We want to find the biaxial strain in the (001) plane at which Te (Pm-3m) has a density of 6.38 g/cm³, to within 0.02 g/cm³. The calculations use rSCAN in GPAW. Calculations can be done at -2, -1, 0, +1 and +2 % and at no other settings.

A first run at 0 % comes out at 6.55 g/cm³. So far the result is too high. We know that stretching a crystal usually lowers its density. That points us to +2 %, and this run gives 6.37 g/cm³. That meets the target, so we stop after two runs. For exactly 6.38 g/cm³, interpolation between the runs gives about +1.89 %.